We are looking for a crystal with a band gap of 2.876 eV, within 0.100 eV, among 8 crystals that contain tantalum. The band gap of each candidate is calculated with r2SCAN in VASP, one by one. These calculations start from structures that had already been relaxed with another method, LDA.

What we already know is the mean atomic mass of each crystal:

| candidate | structure | mean atomic mass (u) |
|---|---|---|
| Ca2TaBiO6 | I4/m | 57 |
| TaPb2BiO6 | P4/mmm | 90 |
| Ba2TaSnO6 | P4/mmm | 67 |
| TaNbCo6 | P4/mmm | 78 |
| TiTaPb2O6 | P4/mmm | 74 |
| Ta2O5 | Cmmm | 63 |
| TaSnPb2O6 | P4/mmm | 81 |
| TaAlO4 | P-4m2 | 45 |

Earlier results for crystals that contain tantalum offer a useful guide: those with a higher mean atomic mass mostly have a smaller band gap.

Our first calculation, for TiTaPb2O6, gives 0.000 eV. That falls short of the target, which points to a lower mean atomic mass. The choice is TaAlO4, with a mean atomic mass of 45 u, and it comes out at 3.610 eV. The value lies above the target. A crystal with a higher mean atomic mass should help, so Ca2TaBiO6 (57 u) is next, giving 2.751 eV. So the search closes without a find. To reach the target of 2.876 eV, the guiding rule and the numbers gathered so far call for a mean atomic mass between 45 u and 57 u. None of the candidates left to try sits there, and the nearest value we saw was 2.751 eV, for Ca2TaBiO6.